We calculate the volume per atom of 12 crystals that contain arsenic one by one with PET-OMat-S in UPET 0.3.1 until one reaches 22.26 Å³ within 0.50 Å³. For all candidates, the mean atomic mass is known in advance, as the following table shows.

```
candidate          mean atomic mass (u)
Nb3AsP2 (Fdd2)                       69
Ga2In3As2P3 (Cm)                     73
OsAsP (P2_12_12)                     99
Ga5AsP3N (Imm2)                      53
In2AsN (P-4m2)                       80
Al2In3As2P3 (Cm)                     64
AlGa3BAs5 (R3m)                      62
InBAsN (P3m1)                        54
B3AsPN (P3m1)                        25
Ga4InSb3As2 (R3m)                    91
Cu3AgAs4S4 (Pm)                      61
Al3GaSb3As (R3m)                     74
```

For crystals that contain arsenic, earlier results link a higher mean atomic mass to a mostly larger volume per atom, and the search relies on this link.

We begin with Al2In3As2P3, which gives 25.06 Å³.

The result is too high. A lower mean atomic mass points to InBAsN, with 54 u, and the calculation gives 15.27 Å³.

A straight line through the last two results puts the target at a mean atomic mass of about 61 u. Of the remaining candidates, Cu3AgAs4S4 comes closest, with 61 u, and gives 20.71 Å³.

From a linear estimate through the last two results, the target lies at a mean atomic mass of about 63 u. The closest remaining crystal, AlGa3BAs5 (62 u), gives 21.77 Å³.

This crystal is the one the search looks for, so it ends here.